The question: which of 10 crystals of space group R3m has a Young's modulus of 50.36 GPa, within 1.00 GPa? The Young's modulus is calculated with GFN1-xTB in tblite, one candidate at a time. The following table lists the mean nearest-neighbour distance of the candidates. All values come from earlier calculations.

<table>
<tr><th>candidate</th><th>mean nearest-neighbour distance (Å)</th></tr>
<tr><td>SiGe4Sn5</td><td>2.570</td></tr>
<tr><td>Al3GaSbAs3</td><td>2.444</td></tr>
<tr><td>AlGa3InP5</td><td>2.428</td></tr>
<tr><td>Ga7As5P2</td><td>2.470</td></tr>
<tr><td>Al2Ga3SbAs4</td><td>2.476</td></tr>
<tr><td>Ga5SbAs3P</td><td>2.491</td></tr>
<tr><td>Al4Ga3As3P4</td><td>2.407</td></tr>
<tr><td>Ga2In3P5</td><td>2.493</td></tr>
<tr><td>Si6GeSn3</td><td>2.455</td></tr>
<tr><td>AlGa4As4P</td><td>2.456</td></tr>
</table>

Among crystals of space group R3m, a larger mean nearest-neighbour distance mostly goes with a lower Young's modulus. Earlier results show this. It guides which candidate to try next.

1. First candidate: Si6GeSn3, with a Young's modulus of 75.02 GPa.
2. Above the target, so we move to a larger mean nearest-neighbour distance. SiGe4Sn5 (2.570 Å) yields 50.60 GPa.

This crystal is the one sought. The search took two runs.